The task is to locate the pressure at which Al2AsP (R3m) reaches a band gap of 2.01 eV, with a tolerance of 0.01 eV. Calculations were done with G0W0@PBE in VASP 6.6.1. Structures used here had been relaxed beforehand with PBE. Only the following settings can be checked: 0, 2, 4 and 8 GPa.

First, at 0 GPa: 2.09 eV. The first run used the setting at one end of the range, and its value came out too high. Only settings on one side remain, so 2 GPa is next. It gives 2.05 eV. On a linear estimate the target lies at about 4.0 GPa. Running at the nearest available setting, 4 GPa, yields 2.01 eV. That is within tolerance of the target, so the search stops here.